### The density of states near the Fermi level of crystals that contain tungsten and a search for a target value

Which of 11 crystals that contain tungsten has a density of states near the Fermi level of 0.31 states/eV per atom, within 0.03 states/eV per atom? I calculate the density of states near the Fermi level with vdW-DF-C09 in SIESTA 5.4.2, one candidate at a time. For every candidate I already know the mean atomic mass, as the following table shows.

```
candidate  structure  mean atomic mass (u)
TaWO4          P-6m2                    71
VWO4           I-4m2                    50
HfWTe2Se2      P-6m2                   129
TaWO4          I-4m2                    71
RhW        CsCl type                   143
NbWS4          P-6m2                    67
HfWN              Cm                   125
WSO             Cmmm                    77
HfW3N4          Cmmm                    98
K2AgWBr6       Fm-3m                    85
HfWSi           Ima2                   130
```

Earlier results for crystals that contain tungsten show that those with a higher mean atomic mass mostly have a higher density of states near the Fermi level. I use this to guide my choice. My first calculation is for NbWS4, and it gives 0.43 states/eV per atom. Since the value is too high, I choose a crystal with a lower mean atomic mass, namely VWO4 at 50 u. Its result is 0.33 states/eV per atom. So this is the crystal the search was after, and I stop here.